Which biaxial strain in the (001) plane brings the volume per atom of BaAl2Si2 (Pnma) to 22.4 Å³, give or take 0.1 Å³? The calculations below, done with PET-OMAD-S in UPET 0.3.1, settle it. As for the grid, it covers -2.25, -1.5, -0.75 and 0 % and nothing in between, since no other settings could be run.

First try: 0 %, which gives 22.8 Å³. Given that stretching a crystal usually gives it more volume and that the result is too high, -0.75 % is next. That run returned 22.6 Å³.

Linearly, the last two runs point to about -1.50 %. I used -1.5 %, the nearest setting, and got 22.4 Å³. Close enough: the result is within tolerance, and three runs were needed in total.